We look for a crystal among 13 crystals that contain carbon with a Young's modulus of 129.84 GPa. A deviation of up to 10.00 GPa is accepted. Each candidate is calculated separately with UPET 0.3.1 at the PET-OMAD-S level. Earlier calculations give the formation energy of each candidate. The table below lists them.

| candidate | structure | formation energy (eV/atom) |
|---|---|---|
| TiMoCN | P3m1 | -0.65 |
| HfTi3C4 | Pm-3m | -0.89 |
| HfTa2Nb2C5 | P1 | -0.76 |
| Si3GeC2 | C222_1 | 0.13 |
| Si4Ge2SnC3 | Imm2 | 0.30 |
| Y6AlPbC2 | P4/mmm | -0.57 |
| Ta2VMoC4 | R-3m | -0.44 |
| Lu3InC | Pm-3m | -0.57 |
| Ta3WC2N2 | Cm | -0.80 |
| TaNbC2 | P3m1 | -0.66 |
| Ge2SnC | P-6m2 | 0.45 |
| NbGaC2 | P3m1 | 0.41 |
| Si9GeC2 | Pm | 0.14 |

Earlier results for crystals that contain carbon show a trend. Those with a higher formation energy mostly have a lower Young's modulus. We use this to guide the choice. Candidate 1 is Ta2VMoC4. It gives 412.98 GPa. Above target. The next choice is Ge2SnC, with a higher formation energy of 0.45 eV/atom. Its result is 133.44 GPa. This is the crystal the search was after. It took two runs to find it.